**Search for the biaxial strain in the (001) plane that sets the band gap of Zr2HfTiO8 (I-4)**

We determine, with PBEsol calculations in SIESTA, the biaxial strain in the (001) plane that brings the band gap of Zr2HfTiO8 (I-4) to 3.29 eV within 0.01 eV. The available settings are limited to 0, +1, +2 and +3 %.

We start at 0 %, which gives 3.33 eV. The value from the first run, at the end of the range, is too high. The search therefore continues on the one remaining side with +1 %, which yields 3.29 eV. With this result inside the tolerance, the search is complete after two runs.